## A search among crystals of space group I-4m2 for a given effective electron mass

An effective electron mass of 0.738 mₑ, within 0.030 mₑ, is to be found among 11 crystals of space group I-4m2. Calculations with PBEsol in VASP are carried out for one candidate at a time. The table below lists the band gap of the candidates, as obtained in earlier calculations.

```
candidate  band gap (eV)
Lu2TaNbO8           4.19
Si7Ge3              0.30
HfSiO4              4.05
In2H2C              0.59
NaLu2AgO4           0.40
MgZn2Te3            1.45
Cd3SeS2             0.77
Cd3Se2S             0.61
ZrHfO4              4.03
Cd5S4O              0.65
SiO2                5.76
```

Earlier results for crystals of space group I-4m2 show that those with a larger band gap mostly have a larger effective electron mass. This is used to guide the choice of candidates. The calculation is first performed for In2H2C, yielding an effective electron mass of 0.253 mₑ. A crystal with a larger band gap is needed because the last value is too low. The choice falls on MgZn2Te3 (band gap 1.45 eV), which gives 0.110 mₑ. For MgZn2Te3, the result departs from the target instead of approaching it. The band gap therefore cannot be the sole guide, and the search goes on. Since the value falls short of the target, a candidate with a larger band gap is chosen, namely Lu2TaNbO8 (4.19 eV). The calculation yields 0.759 mₑ. This crystal is therefore the one that was sought, and the search ends.